Calculations with PBEsol in GPAW were used to find the biaxial strain in the (111) plane that brings the minimum direct gap of SrTiO3 (cubic perovskite) to 2.134 eV within 0.010 eV. Calculations are available only at -3, -2, -1 and 0 %.

A first run was made at 0 %. It gives 2.198 eV. A value that is too high at the very end of the range leaves only the settings on one side to be tried, and the search accordingly moved to -2 %, where the result was 2.105 eV. The last two results, connected by a straight line, meet the target at about -1.4 %. At -1 %, the closest available setting, the result is 2.159 eV. Neither -2 % nor -1 %, which are neighbouring settings, gives a result within the tolerance of the target, although the target of 2.134 eV lies between their results. The closer of the two is -1 %, at 2.159 eV. The target would be reached at about -1.5 % on a straight line between them.

The runs are collected below in the order in which they were made.

```json
[
  {"strain (%)": 0, "minimum direct gap (eV)": 2.198},
  {"strain (%)": -2, "minimum direct gap (eV)": 2.105},
  {"strain (%)": -1, "minimum direct gap (eV)": 2.159}
]
```